Target: a band gap of 2.59 eV for LiNbO3 (R3c), within 0.08 eV. Setting varied: share of Li replaced by K. Method: LDA in SIESTA 5.4.2. Values are available at 0, 25, 50, 75 and 100 %. Other settings have no entries.

The first run, at 0 %, gives 3.34 eV. The first run used a setting at one end of the range. Its result was too high. Only settings on one side are left. The next run uses 50 % and gives 2.61 eV. This is within the tolerance. The search ends here.